Calculations with r2SCAN in the unnamed code show at which share of Ge replaced by Si the density of Ge (diamond) comes to 3.162 g/cm³, within 0.100 g/cm³. The available settings are 0, 12.5, 62.5, 75 and 100 %. No others can be used.

We start at 100 %. The result is 2.312 g/cm³. The search started from an extreme setting. That run gave a value that was too low. All remaining settings therefore lie on one side. The next choice was 62.5 %, which gave 3.539 g/cm³. The last two runs define a straight line. It meets the target near 74 %. The nearest setting we can use is 75 %, which gives 3.143 g/cm³. The search ends here. The setting 75 % gives 3.143 g/cm³, which meets the target.